The task is to find, among 13 crystals that contain oxygen, a crystal whose volume per atom is 14.39 Å³ within 0.30 Å³. Calculations with PBE+U in VASP 6.6.1 treat one candidate after another. Each candidate's mean atomic mass is already available, as listed here.

| candidate | structure | mean atomic mass (u) |
|---|---|---|
| Sr2NbVO7 | Cmc2_1 | 39 |
| NiSnP2O8 | Pmc2_1 | 31 |
| BaCoPO5 | C2 | 38 |
| Mn5SbO8 | R-3m | 37 |
| Ca2ScFe3O8 | P4/mmm | 30 |
| EuHg2O2F2 | P4/mbm | 89 |
| VPb3O4F3 | R3 | 72 |
| YFeRe2O8 | P2/c | 54 |
| MnPbO2 | R-3m | 74 |
| LaCr7O12 | C2/m | 35 |
| Li2VOF5 | P3_1 | 20 |
| Co7SnO12 | R-3 | 36 |
| Na6CoO4 | P4_2/nmc | 24 |

Earlier results for crystals that contain oxygen show that those with a higher mean atomic mass mostly have a larger volume per atom. This guides the choice among the candidates. First comes YFeRe2O8, whose volume per atom is 12.27 Å³. To raise the result, we choose MnPbO2, whose mean atomic mass of 74 u is higher. The calculation gives 14.55 Å³. Its value matches the target of 14.39 Å³ within the tolerance, so this is the crystal the search looked for.